We look among 11 crystals with the rock-salt structure for one with a density of 3.9 g/cm³, within 0.1 g/cm³. Each candidate is calculated separately with PBE in the unnamed code. The table lists the mean atomic mass of the candidates, which is known in advance.

| candidate | mean atomic mass (u) |
|---|---|
| AlGa | 48 |
| CoSi | 44 |
| BaH | 69 |
| CrBr | 66 |
| CsHf | 156 |
| BAs | 43 |
| ScW | 114 |
| NaBr | 51 |
| YSi | 58 |
| EuS | 92 |
| PdBr | 93 |

Earlier results for crystals with the rock-salt structure show that those with a higher mean atomic mass mostly have a higher density. We use this to decide which candidate to try next. For EuS, the first crystal we calculate, the density is 5.7 g/cm³. The value exceeds the target, so YSi, with a lower mean atomic mass of 58 u, comes next and gives 4.0 g/cm³. We have found the crystal we were looking for, after two runs.